Finding a crystal with a chosen mean nearest-neighbour distance among crystals that contain copper

We have 12 crystals that contain copper. We want one with a mean nearest-neighbour distance of 2.002 Å, give or take 0.020 Å. Each candidate is calculated in turn, using CHGNet 0.3.0 in the chgnet package.

We already know the mean atomic mass for every candidate. Here it is:

| candidate | structure | mean atomic mass (u) |
|---|---|---|
| Cu3TeS3Cl | R3m | 56 |
| Cr2CuSe4 | spinel | 69 |
| YTi4Cu3O12 | Im-3 | 33 |
| Cu5W | P6_322 | 84 |
| Sc2Cu2SeS3 | C2 | 49 |
| InCuAu2Sn | P3m1 | 138 |
| LaCu2Si2 | I4/mmm | 64 |
| FeCu | R-3m | 60 |
| Cu2ZnSnS4 | I-4 | 55 |
| Cr6Cu2CN | Fm-3m | 47 |
| CdCu2SnSe4 | I-42m | 84 |
| LaNi4Cu | P-6m2 | 73 |

For crystals that contain copper, past results show a trend. When the mean atomic mass is higher, the mean nearest-neighbour distance is mostly larger as well. We let this guide the search. Our first calculation is for Cu2ZnSnS4. It gives 2.338 Å. Since the value exceeds the target, the next candidate should have a lower mean atomic mass. This is YTi4Cu3O12, at 33 u, which yields 2.014 Å. This crystal meets the target, 2.002 Å, and we stop after two runs.